Out of 11 crystals that contain vanadium, we want the one with a volume per atom of 14.7 Å³, give or take 0.2 Å³. Each candidate gets its own PET-MAD-S 1.6 run in UPET 0.3.1.

First, the mean atomic mass. We already have it for all of them:

| candidate | mean atomic mass (u) |
|---|---|
| TaVC2 (P6_3mc) | 64 |
| TaVC2 (R-3m) | 64 |
| VMoN2 (P3m1) | 44 |
| VGaC2 (P6_3mc) | 36 |
| NbVGa6 (C2/m) | 70 |
| HfTaV2Si4 (Pmmm) | 72 |
| NbVMoSi6 (P2) | 45 |
| TaNbVN3 (P-6) | 61 |
| TaNb2V3N6 (P-6) | 50 |
| VW (Fd-3m) | 117 |
| Nb2VN3 (P-6m2) | 46 |

In crystals that contain vanadium, earlier results link the two. A higher mean atomic mass mostly means a larger volume per atom. We let that steer the choice. Start with TaNbVN3. It comes out at 10.8 Å³. Below target. Next is VW, whose mean atomic mass is higher, at 117 u. We get 14.8 Å³. That is within the tolerance of the target. So we have found it, after two runs.